**Finding the biaxial strain in its plane at which BiSbTeSe2 (single layer) reaches a target electron affinity**

To find the biaxial strain in its plane that brings the electron affinity of BiSbTeSe2 (single layer) to 5.030 eV (tolerance 0.010 eV), we ran a series of LDA calculations in GPAW. Within this study, runs can be made at 0, +0.75, +1.5 and +2.25 % and at no other setting.

At 0 %, the initial calculation yields 4.934 eV.

+1.5 % was tried next, because the first run, made at the end of the range of settings, gave a value that was too low and left candidates on one side only. It gave 5.134 eV.

From a straight line through the two most recent points, the target lies at roughly +0.72 %. At +0.75 %, the closest setting available, we obtain 5.036 eV.

This lies within the tolerance, and the search for 5.030 eV ended after three runs.